# Search over biaxial strain in its plane for a chosen mean nearest-neighbour distance of CoSb2Te4 (single layer)

Target: a mean nearest-neighbour distance of 2.840 Å for CoSb2Te4 (single layer), within 0.002 Å. Calculations with PBE in VASP 6.6.1 search over biaxial strain in its plane. Only the settings -1.5, -0.75, 0, +0.75 and +1.5 % are available for runs.

The first run, at 0 %, gives 2.848 Å.
Because stretching a crystal usually moves its atoms apart, a value that is too high points to -1.5 %. That setting gives 2.832 Å.
The last two runs, joined by a straight line, point to about -0.75 %. -0.75 % is the closest available and gives 2.840 Å.
The result lies within tolerance, and the search is complete after three runs.